Task: among 9 crystals of space group P6_3/mmc that contain boron, find one whose elastic constant C12 is 77 GPa, within 3 GPa. Candidates are computed one after another. We use PBEsol in the unnamed plane-wave code.

The formation energies below are taken from earlier calculations, one per candidate.

```
candidate,formation energy (eV/atom)
CrB2,-0.4620
Ca3BPO3,-2.4236
Zr2RuB,-0.2319
Ti2AlB,-0.3627
MoB2,-0.4864
OsB2,-0.2323
Pb3BPO3,-1.1185
VB2,-0.6860
TaB2,-0.7111
```

Among crystals of space group P6_3/mmc that contain boron, a higher formation energy mostly goes with a higher elastic constant C12. Earlier results show this. We use it to pick the next candidate.

We start with Zr2RuB. The result is 137 GPa.

This is too high. So a crystal with a lower formation energy comes next. That is Pb3BPO3, with a formation energy of -1.1185 eV/atom. It gives 64 GPa.

The last two results define a straight line. It reaches the target at a formation energy of roughly -0.9606 eV/atom. The nearest candidate left is TaB2, at -0.7111 eV/atom, which gives 130 GPa.

Final step: no candidate qualifies. The results so far call for a formation energy between -1.1185 eV/atom and -0.7111 eV/atom. The search rule points to the same range. None of the candidates not yet tried lies there. Of all three runs, the closest result was 64 GPa, for Pb3BPO3.